**Which of the crystals of space group Cmmm has the wanted Debye temperature**

Search over 12 crystals of space group Cmmm for a Debye temperature of 258.65 K, within 20.00 K. Method: PBE. Program: the unnamed code. One candidate per run.

For every candidate, the mean atomic mass is already known. It is listed below.

| candidate | mean atomic mass (u) |
|---|---|
| NbMo | 94 |
| CrW2O9 | 47 |
| Sc3GaN4 | 33 |
| SiGeO4 | 27 |
| Ba2SrZr2SnO9 | 54 |
| CaZr2PbO6 | 53 |
| VWO4 | 50 |
| Pt4SiGe | 147 |
| Li7Sn2 | 32 |
| Sc3InN4 | 38 |
| NbW | 138 |
| W2MoO9 | 51 |

For crystals of space group Cmmm, earlier results indicate that the Debye temperature is mostly lower where the mean atomic mass is higher. The search uses this to decide which candidate to try. Run 1 is Ba2SrZr2SnO9. Its Debye temperature comes out as 511.22 K. That is too high. So the next candidate has a higher mean atomic mass: NbMo, with 94 u. It gives 367.39 K. Linear estimate: a mean atomic mass of about 124 u. Nearest remaining candidate: NbW, with 138 u. Result: 312.61 K. Too high. Next is a crystal with a higher mean atomic mass, Pt4SiGe at 147 u. Result: 267.15 K. That matches 258.65 K. Search done after four runs.